The target was a minimum direct gap of 0.86 eV, within 0.20 eV, among 12 crystals of space group R32 that contain oxygen. Each candidate was calculated separately with PBE in GPAW 26.7.0. The crystal structures had been relaxed beforehand with PBEsol. The candidates and their known values of mean atomic mass were as follows.

| candidate | mean atomic mass (u) |
|---|---|
| LaYAl2O6 | 37.78 |
| LiTa2AgO6 | 57.27 |
| BaAl2B2O7 | 27.08 |
| RbBe2BO3F2 | 22.26 |
| LuAl2BO6 | 33.57 |
| Ta2CuAgO6 | 62.93 |
| CsBe2BO3F2 | 27.53 |
| SrZrAl2O6 | 32.88 |
| KBe2BO3F2 | 17.10 |
| CaZrCo2O6 | 34.52 |
| Na2TaNO6 | 33.69 |
| ZnSiO3 | 28.29 |

Earlier results for crystals of space group R32 that contain oxygen had shown that those with a higher mean atomic mass mostly had a smaller minimum direct gap. This guided the choice of candidates.

The search started with LiTa2AgO6, for which the result was 1.98 eV.

A result that high called for a higher mean atomic mass. The next candidate, Ta2CuAgO6, with a mean atomic mass of 62.93 u, gave 0.81 eV.

The target was met by Ta2CuAgO6, at 0.81 eV, after two runs.